The aim is to find the pressure at which CoSi2 (fluorite) has a mean nearest-neighbour distance of 2.290 Å (tolerance 0.001 Å). Calculations were run with PET-OMAD-S in UPET. The available settings are limited to 0, 1.5, 3 and 4.5 GPa.

The search begins at 0 GPa, which yields 2.301 Å.

It is known that pressure usually brings the atoms closer together. As the value at this point was too high, 1.5 GPa was chosen next and returned 2.295 Å.

From a linear estimate the target should lie at roughly 2.7 GPa. The run is made at 3 GPa, the closest available setting, and returns 2.289 Å.

As this is close enough to the target of 2.290 Å, no further runs were needed.